**Searching crystals that contain selenium for a target volume per atom**

This memo tracks a search through 11 crystals that contain selenium for a volume per atom of 26.038 Å³, within 0.500 Å³. Each candidate is run separately with r2SCAN+D3(BJ) in the unnamed plane-wave code. We already have the mean atomic mass for all candidates, as shown in the table.

```
candidate,structure,mean atomic mass (u)
Ga3In3Te4Se2,Cm,102
ZnCd3Te3Se,R3m,108
Pt3Te4Se2,C2/m,139
SiSe2,Pa-3,62
KLiSe,P4/nmm,42
TiSeS,P3m1,53
GaInSeS,P-6m2,74
ZrHfSe4,P2/m,98
ZrTiSe2S2,P3m1,60
InSe,P6_3/mmc,97
In2TeSe,R3m,109
```

Earlier work on crystals that contain selenium gives a useful rule of thumb: higher mean atomic mass, mostly larger volume per atom. That is what steers the next pick.

Starting with SiSe2, we get a volume per atom of 19.140 Å³.

We fell short, so the next pick has a higher mean atomic mass. That is ZnCd3Te3Se, with 108 u, giving 31.264 Å³.

Linear estimate from the last two results: a mean atomic mass of about 88 u. Among the candidates left, InSe is closest (97 u) and gives 29.677 Å³.

The straight line through the two most recent results hits the target at about 72 u in mean atomic mass. Nearest remaining is GaInSeS, at 74 u, giving 25.519 Å³.

Closing note on this search. The results so far, read together with the guiding rule, put the mean atomic mass of the wanted crystal between 74 u and 97 u. Among the candidates not yet tried, none has a mean atomic mass in that range. Nearest so far: 25.519 Å³, for GaInSeS.